Locating the biaxial strain in the (001) plane that yields a desired minimum direct gap for ZrSi2GeO8 (I-4)

This section locates the biaxial strain in the (001) plane at which the calculated minimum direct gap of ZrSi2GeO8 (I-4) equals 2.15 eV, within 0.02 eV. All runs use PBE in CP2K. The structures used here were obtained from an earlier relaxation with PBEsol. Calculations are available only at -0.75, 0, +0.75 and +1.5 %.

At 0 %, the initial calculation yields 2.46 eV.
With the result above the target and only one point available, a run at +1.5 % tests the direction. It returns 2.16 eV.
This value falls inside the tolerance, which concludes the search.